## Finding the biaxial strain in the (001) plane at which CoH2SeO5 (C2/c) has the wanted density

For CoH2SeO5 (C2/c), the task is to tune the biaxial strain in the (001) plane until the density is 3.699 g/cm³, within 0.007 g/cm³. Each setting is calculated with PBE in VASP. The available settings are -3, -2, -1 and 0 %, and any answer must come from this list.

A first run at 0 % yields 3.646 g/cm³. Our current value was too low. Physics helps here: stretching a crystal usually lowers its density. That fixes the side of the next setting, -1 %, and the run there gave 3.696 g/cm³. This lies close enough to the target value of 3.699 g/cm³, so no further runs are needed.